## The effective electron mass of crystals that contain niobium: a screening study

To identify which of 11 crystals that contain niobium has an effective electron mass of 0.499 mₑ, within 0.060 mₑ, candidates are calculated singly with PBE in FLEUR. The calculations used structures previously relaxed with PBEsol. The table lists the minimum direct gap of the candidates, as obtained in earlier calculations.

```
candidate           minimum direct gap (eV)
Sc2TaNbO8 (P2)                        3.745
YNbPb2O6 (Fm-3m)                      2.316
Cs2TaNbO6 (Fm-3m)                     1.616
Li3NbS4 (P-43m)                       3.102
NbInC2 (P6_3mc)                       1.284
Cs2TaNbO6 (P4/mmm)                    1.404
K2NbBiO6 (Fm-3m)                      0.543
Li2NbBiO6 (R-3)                       1.770
Li2TaNbO6 (Fm-3m)                     2.050
Na2TaNbO6 (Fm-3m)                     2.002
YNbGe2O8 (I-4)                        3.010
```

In earlier results for crystals that contain niobium, the effective electron mass is mostly larger when the minimum direct gap is larger. This relation is used to select the next candidate. The search starts with Li3NbS4, which gives 1.883 mₑ. The value lies above the target, so NbInC2, whose minimum direct gap is smaller at 1.284 eV, is calculated next. It gives 0.474 mₑ. This lies inside the tolerance, which identifies this crystal as the one sought.